# Setting the maximum zone-centre phonon frequency without LO shift of NbP (WC type) by biaxial strain in the (10-10) plane

Which biaxial strain in the (10-10) plane gives NbP (WC type) a maximum zone-centre phonon frequency without LO shift of 371.83 cm⁻¹? A deviation of up to 1.00 cm⁻¹ is accepted. The maximum zone-centre phonon frequency without LO shift is calculated with optB88-vdW in SIESTA. Only -2.25, -1.5, -0.75 and 0 % are open to calculation.

The first run, at 0 %, gives 356.26 cm⁻¹. The value from the first run is too low. That run used an extreme setting, so every remaining setting lies on one side. We try -1.5 % next and get 371.79 cm⁻¹. That is within the tolerance, so no further run is needed. Total: two runs.